The aim is to find, among 9 films with (11-20) faces that contain tellurium, one whose ionisation energy is 5.646 eV to within 0.050 eV. Each candidate is calculated in turn with LDA, using SIESTA. For the structures, we relied on a prior relaxation with PBE. Below is the band gap of each candidate, as found in earlier calculations.

```
candidate	crystal structure	film	band gap (eV)
SnPbTeSe(11-20)	R3m	6.7 Å	0.51
Zn2TeSe(11-20)	–	8 Å, Te at the surface	2.25
PtTeSe(11-20)	P3m1	3.9 Å	0.57
Zn2Hg3Te3Se2(11-20)	R3m	6.7 Å	1.23
ZnTe(11-20)	wurtzite	4.3 Å	2.96
MgCd2Te3(11-20)	P3m1	7.0 Å	1.76
MgCdTe2(11-20)	P3m1	7.0 Å	2.17
InAuTe2(11-20)	P3m1	6.9 Å	0.80
AuGe2SbTe5(11-20)	P3m1	4.2 Å	0.26
```

Among films with (11-20) faces that contain tellurium, a larger band gap has mostly gone with a higher ionisation energy in earlier results. We use that to guide the choice.

1. We start with ZnTe(11-20), which gives an ionisation energy of 5.868 eV.
2. The result is too high, so the next band gap should be smaller. Zn2TeSe(11-20) has 2.25 eV. It gives 5.819 eV.
3. The value lies above the target, and MgCd2Te3(11-20), whose band gap of 1.76 eV is smaller, is tried next. The result is 5.619 eV.

This is the crystal we were looking for, so the search stops here.